**Which of the crystals of four elements has the wanted mean nearest-neighbour distance**

The target is a mean nearest-neighbour distance of 2.2802 Å, within 0.0200 Å. There are 13 crystals of four elements to choose from. Each is calculated in turn with PBE in VASP. The candidates and their known mean atomic masses are listed below.

```json
[
  {"candidate": "TiW2Si2C5 (R3m)", "mean atomic mass (u)": 53.2},
  {"candidate": "EuCd2SbAs (P-3m1)", "mean atomic mass (u)": 114.7},
  {"candidate": "In3SbAsP (Cm)", "mean atomic mass (u)": 95.4},
  {"candidate": "Ba2RuSnO6 (C2/m)", "mean atomic mass (u)": 59.0},
  {"candidate": "Co3Si2SeS (R3m)", "mean atomic mass (u)": 49.1},
  {"candidate": "Ni3Cu2AgBi2 (Pmm2)", "mean atomic mass (u)": 103.6},
  {"candidate": "Al3SbAsP (Cm)", "mean atomic mass (u)": 51.4},
  {"candidate": "ScFeAu2O4 (P-3m1)", "mean atomic mass (u)": 69.8},
  {"candidate": "Na2GePbS4 (C2/m)", "mean atomic mass (u)": 56.8},
  {"candidate": "CeZnCuP2 (P3m1)", "mean atomic mass (u)": 66.2},
  {"candidate": "AlIn3Sb2P2 (Cm)", "mean atomic mass (u)": 84.6},
  {"candidate": "BaSrZr2O6 (Fm-3m)", "mean atomic mass (u)": 50.3},
  {"candidate": "Zn4CdSe4S (R3m)", "mean atomic mass (u)": 72.2}
]
```

We choose candidates using a trend in earlier results for crystals of four elements. In these, the mean nearest-neighbour distance is mostly larger when the mean atomic mass is higher. For Al3SbAsP, the first candidate, the calculated mean nearest-neighbour distance is 2.4618 Å. Too high. A crystal with a lower mean atomic mass is next. Co3Si2SeS has 49.1 u and gives 2.2348 Å. Since the value is too low, we move to a higher mean atomic mass. The candidate is BaSrZr2O6 (50.3 u), which gives 2.2752 Å. This crystal meets the target. The search took three runs.